## Searching among crystals of space group R-3 that contain fluorine for a prescribed minimum optical phonon frequency

There are 11 crystals of space group R-3 that contain fluorine to choose from, and the aim is a minimum optical phonon frequency of 84.19 cm⁻¹, within 4.00 cm⁻¹. Each candidate's minimum optical phonon frequency is computed separately at the PBEsol level in VASP 6.6.1. The table below lists the bulk modulus of each candidate, taken from calculations carried out previously.

```
candidate	bulk modulus (GPa)
ZnPdF6	39.4
CdSnF6	15.1
LiPF6	20.2
CdPtF6	29.9
LiTaF6	4.6
LiAsF6	18.4
CdPdF6	29.8
MgPdF6	35.4
CsSbF6	11.4
LiBiF6	16.0
RbPF6	14.6
```

In earlier results for crystals of space group R-3 that contain fluorine, the bulk moduli and minimum optical phonon frequencies have mostly risen together, a higher bulk modulus usually meaning a higher minimum optical phonon frequency. The selection follows this pattern.

For CdPdF6, the first crystal calculated, the minimum optical phonon frequency is 115.41 cm⁻¹. Being too high, the result points towards a lower bulk modulus. The choice falls on LiPF6 (20.2 GPa), which gives 82.08 cm⁻¹. This is the crystal that was looked for, and no further candidates need be examined.